# K2CuBiBr6 (Fm-3m): density controlled by pressure

This entry determines the pressure at which the density of K2CuBiBr6 (Fm-3m) reaches 4.247 g/cm³, within 0.030 g/cm³, using PBE calculations in VASP. Runs exist for 0, 1, 2 and 4 GPa only.

The first run, at 4 GPa, gives 4.601 g/cm³. The value so far is too high. Since pressure raises the density, the next setting is 2 GPa, on the side this points to. It gives 4.373 g/cm³. The last two runs, joined by a straight line, point to roughly 0.9 GPa. 1 GPa is the closest setting available and yields 4.240 g/cm³. That result meets the target of 4.247 g/cm³ within the tolerance, so no further runs are needed.